Screening crystals of space group C2 by band gap

12 crystals of space group C2 are candidates. Target band gap: 2.438 eV, within 0.200 eV. Each is calculated in turn with PBE in CP2K 2026.2. Relaxation of the structures was done earlier, with PBEsol. Candidates and their known mean atomic mass:

```
candidate   mean atomic mass (u)
ZrHfTi2O8                  41.12
SiO2                       20.03
LiAgP2S6                   36.91
WSi3O8                     33.01
Na4IrRuO6                  40.10
NbNiSi2Ge2                 58.84
LiAgP2Te6                  94.24
ScInSi2O7                  29.81
Al3AsP2O12                 22.77
TaNb3Sb4                  118.34
LiAgP2Se6                  65.06
Ti2GeO6                    29.37
```

In earlier results for crystals of space group C2, the band gap is mostly smaller when the mean atomic mass is higher. This is used to pick candidates.

Run 1 is ScInSi2O7, with band gap at 3.674 eV. To bring the result down, ZrHfTi2O8 was tried, having a higher mean atomic mass of 41.12 u. It gives 2.536 eV. This crystal meets the target of 2.438 eV within tolerance. Search ends.